## Finding a crystal with a wanted maximum zone-centre phonon frequency without LO shift among crystals that contain bismuth

Here we look for a crystal with a maximum zone-centre phonon frequency without LO shift of 423.71 cm⁻¹, within 20.00 cm⁻¹, among 13 crystals that contain bismuth. One candidate at a time is calculated with PET-OMat-S using UPET 0.3.1. To guide the choice, the table below gives the known mean atomic mass for every candidate.

```
candidate          structure  mean atomic mass (u)
FeBiTe3     cubic perovskite                   130
Ti2BiSbO6                 Cm                    52
Ga3Ge2BiS8              C222                    59
V3Bi3N8                   Pm                    64
SrCaMn2Bi4              P4mm                   134
LaFeBi2O6                 R3                    71
Al2BiP                  P3m1                    73
NaScBi2As2              Pmm2                   106
LiCeBi          half-Heusler                   119
AgBi2                   Cmcm                   175
LiBeBi                P4/nmm                    75
InAu2BiSb2               R3m                   160
NbFeBi          half-Heusler                   119
```

For crystals that contain bismuth, earlier results show a common pattern: when the mean atomic mass is higher, the maximum zone-centre phonon frequency without LO shift is mostly lower. Let's use that to pick candidates.

First on the list is NbFeBi, which gives a maximum zone-centre phonon frequency without LO shift of 243.12 cm⁻¹.

Because the result is too low, we choose LiBeBi, whose mean atomic mass of 75 u is lower. Its result is 437.42 cm⁻¹.

Here we have found the crystal we wanted, after two runs.